Which of 10 crystals of space group P-3m1 has a degree of spin polarisation near the Fermi level of 53.92 %, within 3.00 %? We calculate degree of spin polarisation near the Fermi level for one candidate at a time, at the PBE level with VASP 6.6.1. Geometry relaxation had been carried out with PBEsol before these calculations.

Each candidate's mean atomic mass, available beforehand, is tabulated below.

<table>
<tr><th>candidate</th><th>mean atomic mass (u)</th></tr>
<tr><td>Zn2Fe3Au</td><td>82.54</td></tr>
<tr><td>CoIr2Ru3</td><td>124.43</td></tr>
<tr><td>MnZnTe2</td><td>93.88</td></tr>
<tr><td>Mn3Zn2Au</td><td>82.09</td></tr>
<tr><td>Co2N3</td><td>31.98</td></tr>
<tr><td>Ni2Pd</td><td>74.60</td></tr>
<tr><td>Sr2VSnS6</td><td>53.73</td></tr>
<tr><td>Mn4Sn2CN</td><td>60.40</td></tr>
<tr><td>Zn2Cr3Au</td><td>80.62</td></tr>
<tr><td>Ba2VCrS6</td><td>57.00</td></tr>
</table>

For crystals of space group P-3m1, earlier results show that a higher mean atomic mass mostly goes with a lower degree of spin polarisation near the Fermi level. This trend guides the choice of the next candidate.

The first candidate, Zn2Fe3Au, gives a degree of spin polarisation near the Fermi level of 45.51 %.

Since the value is too low, Zn2Cr3Au is tried next, having a lower mean atomic mass of 80.62 u. It yields 27.94 %.

With Zn2Cr3Au, the rule of thumb based on mean atomic mass fails, and the result moves away from the target. The search continues. Next is Ba2VCrS6, whose mean atomic mass of 57.00 u is lower. Its result is 51.01 %.

This identifies the crystal sought, which concludes the search.